### Which of the crystals with the fcc structure has the wanted linear thermal expansion coefficient at 300 K

Find which of 11 crystals with the fcc structure has a linear thermal expansion coefficient at 300 K within 0.60 ×10⁻⁶/K of 7.87 ×10⁻⁶/K. Each candidate is calculated in turn, using PET-OMAD-S in UPET. From earlier calculations, the bulk moduli of the candidates are as follows.

\begin{tabular}{lr}
\hline
candidate & bulk modulus (GPa) \\
\hline
Re & 367.6 \\
Sr & 11.6 \\
Ir & 385.7 \\
Ba & 6.7 \\
Ag & 112.6 \\
Al & 81.6 \\
Tc & 266.3 \\
Pt & 263.6 \\
Cu & 152.1 \\
Rh & 274.9 \\
Y & 36.6 \\
\hline
\end{tabular}

Earlier results suggest that, for crystals with the fcc structure, a higher bulk modulus usually comes with a smaller linear thermal expansion coefficient at 300 K, so we choose accordingly. We begin with Y, which gives 12.18 ×10⁻⁶/K. Too high, so Cu is tried next, with its higher bulk modulus of 152.1 GPa. Result: 15.73 ×10⁻⁶/K. Contrary to the rule of thumb, Cu took the result further from the target. The bulk modulus alone does not decide the matter, and we go on. Since the value exceeds the target, we choose a higher bulk modulus: Re (367.6 GPa), which gives 8.15 ×10⁻⁶/K. This is the crystal we were looking for, so the search ends here.